We have 15 crystals that contain tantalum and want one whose basal-plane Drude plasma energy is 3.94 eV, give or take 0.20 eV. The basal-plane Drude plasma energy is calculated with PBEsol in the unnamed plane-wave code, one candidate at a time.

Here is the Fermi velocity of every candidate, as found in earlier calculations.

```
candidate,mean Fermi velocity (×10⁵ m/s)
TaGe3 (I4/mmm),5.54
TiTaCu2 (P4/mmm),2.09
TaAlCN (P3m1),2.58
HfTaN2 (P-3m1),4.97
TaAlNiIr (P4mm),4.92
TaCuW2 (P4mm),3.89
Ta3Mo (P4/mmm),5.48
ZrTaCN (R3m),7.64
TaWC (R3m),5.17
TaRe2 (CdI2 type),6.26
TiTaCu2 (P-6m2),2.71
TiTa2Al (P4/mmm),2.92
TaW (P4/nmm),7.26
TiTaAlW (P4mm),2.86
Ta2CuRh (I4/mmm),4.55
```

Earlier results for crystals that contain tantalum show that those with a higher Fermi velocity mostly have a higher basal-plane Drude plasma energy. We use this to guide the choice.

Starting with ZrTaCN, we get a basal-plane Drude plasma energy of 7.30 eV. The value is too high, so we went for TaCuW2, which has a lower Fermi velocity of 3.89 ×10⁵ m/s. It gives 3.87 eV. This is the one we were looking for, found after two runs.